Strain along [0001] under uniaxial stress as a means of fixing the minimum direct gap of Si3N4 (P31c)

Target: a minimum direct gap of 6.90 eV ± 0.02 eV for Si3N4 (P31c). Parameter varied: strain along [0001] under uniaxial stress. Method: PBE0@PBE, GPAW 26.7.0. Geometries were taken from a prior relaxation with PBEsol. The protocol allows calculations at -0.8, 0, +0.8 and +1.6 % and at no intermediate or further settings.

At +1.6 % the first result is 7.10 eV.
The first run used an end setting of the range and its result was too high, so only settings on one side remain. The next is 0 %, which gives 6.90 eV.
This meets the target of 6.90 eV within the tolerance, and the search stops here.